This entry records a search for the thickness of a film with (11-20) faces that brings the mean nearest-neighbour distance of TiV2C2 (R-3m) to 1.965 Å, with a tolerance of 0.002 Å. Each run uses r2SCAN in the unnamed code. Calculations are available only at 5.9, 7.3, 8.8 and 10.3 Å.

At 5.9 Å, the first calculation gives 1.954 Å. A value below the target from the first run, taken at an end of the range, leaves only one direction open. Next in that direction is 8.8 Å, with a result of 1.975 Å. With the target between the values found at 5.9 Å and 8.8 Å, the next run is made at 7.3 Å, giving 1.965 Å. As this is within the tolerance around the target, the search ends.